Calculations with PBEsol in the unnamed plane-wave code are used to track down the biaxial strain in the (001) plane at which the in-plane stress of CsO2 (I4/mmm) comes to 0.8 GPa, allowing a margin of 0.1 GPa. Runs are available at -2, -1, +1 and +2 % and at no other settings.

Starting at -2 %, the calculation returns -1.3 GPa. So far the result is too low. Physics offers a guide here: more stretching needs more tensile stress. Following that hint, the next run uses +1 % and yields 0.5 GPa. Since the last step was on course but too small, the next run is placed further along, at +2 %, and yields 1.0 GPa. In the end no setting hits the mark. The neighbouring settings +1 % and +2 % give results that bracket the target of 0.8 GPa, yet neither falls within the tolerance. The closer of the two is +2 %, at 1.0 GPa, and a straight line between the two results would reach the target at roughly +1.6 %.